Question: which of 12 films that contain tellurium has an electron affinity of 3.93 eV, within 0.06 eV? The electron affinity is calculated for one candidate at a time, with PBEsol+D3(BJ) in GPAW 26.7.0. Before these calculations, all structures had been relaxed using PBEsol. The table below gives the band gap of the candidates as found in earlier calculations.

```
candidate              crystal structure                     film  band gap (eV)
Be3Te2Se(110)                          –  12 Å, Se at the surface           2.68
BeTe(110)                              –  12 Å, Te at the surface           3.36
In2TeC(11-20)                        R3m                    7.9 Å           0.70
MgZnTe2(11-20)                      P3m1                   11.0 Å           2.08
ZnBe3Cd2Te3Se3(10-10)               P31m                    6.1 Å           2.12
GeTe2O6(010)                      P2_1/c                    6.9 Å           2.64
Be3Te2S(110)                           –   12 Å, S at the surface           2.22
Sn3TeSe3S2(110)                        –   8 Å, Te at the surface           0.39
Bi2TeO2(101)                      I4/mmm                   11.4 Å           0.61
Be3Te2O(110)                           –   12 Å, O at the surface           0.68
Zn2Hg2TeS3(11-20)                      –   8 Å, Te at the surface           1.47
MgCdTeS(11-20)                      P3m1                    6.5 Å           2.07
```

Among films that contain tellurium, a larger band gap mostly goes with a smaller electron affinity, according to earlier results. The choice follows this.

1. Run 1 is Be3Te2Se(110). Result: 2.54 eV.
2. The result is below target. Next comes In2TeC(11-20), whose band gap is smaller at 0.70 eV, and it gives 4.06 eV.
3. Since the value is too high, a crystal with a larger band gap is chosen next. This is Zn2Hg2TeS3(11-20), with 1.47 eV, and it gives 3.97 eV.

This is the crystal that was looked for, so the search stops here.